This section describes a search among 11 crystals of space group R3m for a minimum direct gap of 2.6 eV (tolerance 0.2 eV). Candidates were calculated sequentially with PBEsol in GPAW 26.7.0. The structures employed here were taken from earlier relaxations performed with LDA.

For all candidates, the mean atomic mass is available beforehand, as listed below.

```
candidate,mean atomic mass (u)
ZrSi3O8,25
ZrTiPb2O6,65
Zn3CdSe3S,72
ScNbCo2Sb2,83
BaCaPt3O8,69
HfSi3O8,33
ScAlN2,25
Si3SnO8,28
MgHgSe2,96
ScNbCo2Bi2,112
GaAlN2,31
```

Earlier results for crystals of space group R3m show that those with a higher mean atomic mass mostly have a smaller minimum direct gap, and this trend was used to guide the choice of candidates.

We began with GaAlN2, obtaining a minimum direct gap of 2.9 eV. Being above the target, this result points to a higher mean atomic mass. HfSi3O8, with 33 u, was therefore calculated next and gives 4.6 eV. That HfSi3O8 lies further from the target than expected shows that the mean atomic mass is not all that matters. As the result exceeds the target, we turned to Zn3CdSe3S, whose mean atomic mass is higher (72 u). The calculated value is 1.2 eV. The last two results, connected by a straight line, point to a mean atomic mass of around 56 u. Of those remaining, ZrTiPb2O6 lies nearest at 65 u and yields 2.7 eV. Its value matches the target of 2.6 eV within the tolerance, so this is the crystal being looked for.